### Films with (111) faces that contain iron: selection by maximum atomic spin moment

The aim was to find which of 8 films with (111) faces that contain iron had a maximum atomic spin moment of 2.720 μB, within 0.020 μB. The maximum atomic spin moment was calculated with PBEsol in FLEUR for one candidate at a time.

The following table records the density of states near the Fermi level of the candidates, taken from calculations made earlier.

```
candidate     crystal structure                     film  DOS within 0.2 eV of the Fermi level (states/eV per atom)
Fe3Pt(111)           Cu3Au type                    6.4 Å                                                      1.302
Fe3Ge(111)           Cu3Au type                    8.3 Å                                                      0.668
Fe2Au(111)                    –   7 Å, Fe at the surface                                                      1.520
Fe13Mo2(111)                  –  12 Å, Mo at the surface                                                      0.831
Fe3Pd(111)           Cu3Au type                    6.4 Å                                                      1.300
GaFe3(111)           Cu3Au type                    8.3 Å                                                      0.989
FeCu(111)                     –   8 Å, Fe at the surface                                                      1.007
FeNi3(111)           Cu3Au type                    8.1 Å                                                      0.827
```

In earlier results for films with (111) faces that contain iron, crystals whose density of states near the Fermi level was higher mostly also had a larger maximum atomic spin moment. Candidates were chosen with this in mind. The first candidate was Fe3Ge(111), whose maximum atomic spin moment came out as 2.302 μB. Being too low, the result led to the choice of FeCu(111), a crystal with a higher density of states near the Fermi level of 1.007 states/eV per atom, which yielded 2.594 μB. To raise the result, a candidate with a higher density of states near the Fermi level was selected, namely Fe3Pd(111) (1.300 states/eV per atom). It gave 2.807 μB. After three runs, the search was closed without a result. The rule that guided it, applied to the values already obtained, called for a density of states near the Fermi level between 1.007 states/eV per atom and 1.300 states/eV per atom. No candidate that remained untried fell within these bounds, and the nearest value found was 2.807 μB, for Fe3Pd(111).